Worked exercise: searching crystals that contain tin for a given bulk modulus

Exercise: search 14 crystals that contain tin for a bulk modulus of 170.6 GPa. The tolerance is 6.0 GPa. We calculate one candidate at a time with MACE-MPA-0 in MACE. Earlier calculations provide one number per candidate, the formation energy. The table shows them.

```json
[
  {"candidate": "TiSnPb2O6", "structure": "Pmm2", "formation energy (eV/atom)": -1.997},
  {"candidate": "Si5Ge5Sn2", "structure": "P3m1", "formation energy (eV/atom)": 0.080},
  {"candidate": "Sn5Sb", "structure": "Cm", "formation energy (eV/atom)": 0.023},
  {"candidate": "ZrSi4Ge2SnO16", "structure": "Cm", "formation energy (eV/atom)": -2.390},
  {"candidate": "SnPbTeS", "structure": "Pm", "formation energy (eV/atom)": -0.383},
  {"candidate": "Hf4AlNi4Sn", "structure": "P4/m", "formation energy (eV/atom)": -0.576},
  {"candidate": "Ba3HfSn2O9", "structure": "P4/mmm", "formation energy (eV/atom)": -2.730},
  {"candidate": "Ge2SnPb", "structure": "R3m", "formation energy (eV/atom)": 0.144},
  {"candidate": "Cd2Cu2Ag2GeSnSe8", "structure": "C2", "formation energy (eV/atom)": -0.350},
  {"candidate": "IrSnO4", "structure": "I4_1md", "formation energy (eV/atom)": -1.305},
  {"candidate": "BaAl2SnO6", "structure": "R3", "formation energy (eV/atom)": -2.536},
  {"candidate": "MnAg2SnS4", "structure": "I-42m", "formation energy (eV/atom)": -0.350},
  {"candidate": "SnS2", "structure": "Fd-3m", "formation energy (eV/atom)": -0.392},
  {"candidate": "BaHf2SnO6", "structure": "P4/mmm", "formation energy (eV/atom)": -3.055}
]
```

For crystals that contain tin, earlier results link the formation energy to the bulk modulus. A higher formation energy mostly comes with a lower bulk modulus. The search follows this trend.

Step 1: calculate Sn5Sb. The result is 47.0 GPa. We are below the target. We therefore move to a lower formation energy. The candidate TiSnPb2O6 has −1.997 eV/atom and gives 73.0 GPa. The result falls short of the target. The next candidate should have a lower formation energy. We take BaHf2SnO6, whose formation energy is −3.055 eV/atom, and obtain 167.4 GPa. That is close enough to 170.6 GPa. This crystal is our answer.